Task: among 10 crystals that contain lanthanum, find one whose formation energy is -3.915 eV/atom, within 0.100 eV/atom. Candidates are computed one after another. We use PBE in VASP. The following table shows the mean atomic mass for each candidate. These values are known in advance.

| candidate | mean atomic mass (u) |
|---|---|
| LaSc3Co4Te4 (P-43m) | 85.0 |
| La3Mn2Sn7 (P2/m) | 113.1 |
| La2YS3 (Immm) | 77.2 |
| LaScF6 (P-3m1) | 37.2 |
| La3Si2N3O4 (I-4m2) | 48.2 |
| La5Mg11Co6 (Cmmm) | 59.8 |
| La3Ni13B2 (P6/mmm) | 66.7 |
| LaLu2BiO6 (Pm) | 79.4 |
| LaF3 (Fm-3m) | 49.0 |
| LaYScAlO6 (R3) | 39.6 |

For crystals that contain lanthanum, mean atomic masses and formation energies mostly rise together in earlier results. So a higher mean atomic mass points to a higher formation energy. The choice follows this rule.

1. The search begins with LaLu2BiO6. It gives -2.836 eV/atom.
2. Too high. The next candidate needs a lower mean atomic mass. We take La5Mg11Co6, at 59.8 u. The result is -0.066 eV/atom.
3. La5Mg11Co6 breaks the rule of thumb. Its result moved away from the target. The mean atomic mass does not settle the matter alone. We keep searching. Since the value was too high, LaScF6 was calculated next, as its mean atomic mass of 37.2 u was lower. The result was -3.922 eV/atom.

This matches the target of -3.915 eV/atom. The crystal sought is found after three runs.